In this example we search 10 films that contain antimony for an ionisation energy of 4.66 eV, allowing 0.02 eV, and we calculate the ionisation energy of one candidate at a time with LDA in GPAW 26.7.0. The crystal structures used here had been relaxed beforehand with r2SCAN. Each candidate's band gap is already available from earlier calculations, and the table below sets these values out.

```
candidate          crystal structure                     film  band gap (eV)
Ge2Sb2Te5(010)                    Cm                   12.0 Å           0.50
AlGaSbAs(11-20)                  R3m                    4.2 Å           1.52
Al3SbAs2(110)                      –  12 Å, Sb at the surface           0.49
Al4Sb2AsP(010)                    Cm                    4.1 Å           1.84
AgSbSe(010)                     Pnma                    4.3 Å           0.42
Al2InSb3(010)                   Imm2                   20.0 Å           0.63
Li2InSbSe4(100)                I-4m2                    8.4 Å           0.25
GaIn2SbAs2(010)                 Imm2                   19.3 Å           0.25
Ga3In3Sb2As4(010)                 Cm                   19.2 Å           0.22
Ga3Sb2P(100)                    Imm2                    8.3 Å           0.81
```

Since earlier results for films that contain antimony mostly pair a larger band gap with a higher ionisation energy, we can use the band gap to steer the search among these candidates.

Beginning with Al2InSb3(010), we find an ionisation energy of 4.73 eV.

This is too high, so a crystal with a smaller band gap is chosen next: Al3SbAs2(110), with a band gap of 0.49 eV. It gives 4.79 eV.

Contrary to the rule of thumb, Al3SbAs2(110) took us further from the target, which shows that the band gap does not decide everything. The search goes on. As the last result is too high, we pick GaIn2SbAs2(010), whose band gap of 0.25 eV is smaller, and find 4.67 eV.

The result lies close enough to the target of 4.66 eV, and this crystal is therefore the one sought.